Task: among 13 films that contain strontium, find one with a surface energy of 1.20 J/m² ± 0.03 J/m². Candidates are calculated one by one with PBE in VASP 6.6.1. Earlier calculations give the mean nearest-neighbour distance of all candidates. They are collected in the following table.

```
candidate	crystal structure	film	mean nearest-neighbour distance (Å)
SrIn2SbP(11-20)	P6_3mc	6.6 Å	2.74
Sr2ZnWO6(010)	P2_1/c	8.5 Å	1.99
Sr2HfTiO6(100)	I4/m	8.5 Å	2.06
SrZn2As2(11-20)	P-3m1	6.4 Å	2.62
BaSrMg2(010)	Cm	6.1 Å	3.31
BaSrF4(11-20)	R-3m	8.6 Å	2.51
SrLaI4(001)	C2/c	6.2 Å	3.24
Sr2MgWO6(100)	I4/m	11.3 Å	2.02
SrMg2Bi2(11-20)	P-3m1	7.3 Å	3.01
SrS(110)	rock salt	12.8 Å	2.93
Sr2VO4(001)	I4/mmm	12.8 Å	2.13
Sr4Bi2O(100)	I4/mmm	12.6 Å	2.89
SrTiNi2Sb2(11-20)	R3m	6.5 Å	2.53
```

The selection was guided by earlier results for films that contain strontium, according to which those with a larger mean nearest-neighbour distance mostly have a lower surface energy.

The first candidate is BaSrF4(11-20). Its surface energy comes out as 0.42 J/m². Since the result is too low, Sr2MgWO6(100) follows, its mean nearest-neighbour distance being smaller at 2.02 Å. It gives 1.20 J/m². This result meets the target of 1.20 J/m², so the crystal sought has been found, after two runs.